Pressure needed for the target mean nearest-neighbour distance of Al2CuAuSe4 (I-4)

Using r2SCAN in VASP, we search for the pressure at which the mean nearest-neighbour distance of Al2CuAuSe4 (I-4) equals 2.4198 Å within 0.0020 Å. Runs are possible only at 0, 1, 2 and 4 GPa.

The first run, at 4 GPa, gives 2.3913 Å. So far the result is too low, and pressure usually brings the atoms closer together. The search therefore moves to 1 GPa, giving 2.4192 Å. This is within tolerance of the target, so the search ends.